## Screening crystals that contain rubidium by band gap on the k-point mesh

We calculate the band gap on the k-point mesh of 9 crystals that contain rubidium with PBE+U in VASP, one candidate at a time, until one comes within 0.1 eV of 1.3 eV. A gap below 0.1 eV counts as zero.

For reference, the candidates and their formation energies from earlier calculations are:

\begin{tabular}{lr}
\hline
candidate & formation energy (eV/atom) \\
\hline
Rb3MnGe2O7 (C2/c) & -2.065 \\
Cs2RbFeF6 (Fm-3m) & -2.954 \\
Rb2Ni3SnF12 (R-3m) & -2.655 \\
RbGaFeF6 (Imma) & -2.909 \\
Rb3Ni2O4 (Cc) & -1.179 \\
RbV4O8 (Cm) & -2.490 \\
Rb2Gd2Ti3O10 (I4/mmm) & -3.325 \\
Cs3Rb3CoO4 (P6\_3mc) & -1.163 \\
RbCoCuF5 (Imma) & -2.365 \\
\hline
\end{tabular}

The search draws on a trend seen in earlier results for crystals that contain rubidium: a higher formation energy mostly comes with a smaller band gap on the k-point mesh.

The first candidate is Cs2RbFeF6, and its band gap on the k-point mesh comes out at 4.1 eV. Above target. Going to a higher formation energy, we calculate Rb3Ni2O4 (−1.179 eV/atom) and get 1.3 eV. Since the value is within the tolerance, this is the crystal the search was meant to find.